## Finding the share of Au replaced by Ag that gives Au5Bi (R32) a chosen density

The question here is at which share of Au replaced by Ag the density of Au5Bi (R32) reaches 12.3 g/cm³, to within 0.2 g/cm³. We answer it with PET-OMat-S calculations in UPET. Any answer must be taken from the settings that can actually be run, which are 0, 40, 60, 80 and 100 %.

The first run, at 0 %, gives 16.6 g/cm³.

The first run used the setting at one end of the range, and its value came out too high. That leaves only the settings on one side, so 60 % is tried next. It gives 12.8 g/cm³.

The last step went the right way but not far enough, so the next run is at 80 %, further on. It gives 11.6 g/cm³.

Since 60 % and 80 % are next to each other among the settings and the target of 12.3 g/cm³ lies between their results, there is nothing further to try. Neither is within the tolerance. The nearer result is 12.8 g/cm³, for 60 %, and a straight line between the two reaches the target at about 68 %.